Screening crystals of four elements for a target Debye temperature

Which of 9 crystals of four elements has a Debye temperature of 574.4 K, to within 20.0 K? To answer this, candidates are calculated one after another with PBEsol, using VASP 6.6.1. For all candidates the mean atomic mass is available in advance. The values are as follows.

```
candidate	structure	mean atomic mass (u)
HgSnTeSe	Pmm2	131.47
ScAl2InN4	P4mm	33.72
Ti2GeSnO8	Immm	34.59
CsKCd2Cl6	Fm-3m	60.95
LuTa2InO8	P2	64.97
LuScInN3	I4mm	62.79
Y2HfTiO7	Imma	46.92
Li2Mg2BiAs	P-4m2	57.73
NaLiSi4N6	Cm	18.86
```

Within crystals of four elements, earlier results suggest that the Debye temperature is mostly lower where the mean atomic mass is higher. The candidates are chosen with this in mind.

The first candidate is HgSnTeSe, whose Debye temperature comes out as 159.2 K. Since the value falls short of the target, the next candidate was chosen with a lower mean atomic mass. This is LuTa2InO8, at 64.97 u, and the result was 389.6 K. Because the result is too low, a candidate with a lower mean atomic mass followed, namely Ti2GeSnO8 with 34.59 u. The calculated value is 663.9 K. A straight line through the last two results places the target at a mean atomic mass of about 44.50 u. Of the remaining candidates, Y2HfTiO7 comes nearest, at 46.92 u, and it gave 576.0 K. This crystal meets the requirement, and the search is accordingly closed.